Using GPAW with r2SCAN, runs at several values of the pressure are made until the band gap of BaZr2PbO6 (Amm2) is within 0.01 eV of 4.10 eV. Runs are available only at the following settings: 0, 3, 6, 9 and 12 GPa.

Starting at 0 GPa, the calculation gives 4.01 eV. Since the first value, taken at one end of the available settings, was too low, the remaining candidates all lie on a single side. Next comes 6 GPa, and it gives 4.10 eV. The run at 6 GPa, with 4.10 eV, meets the target. The search needed two runs.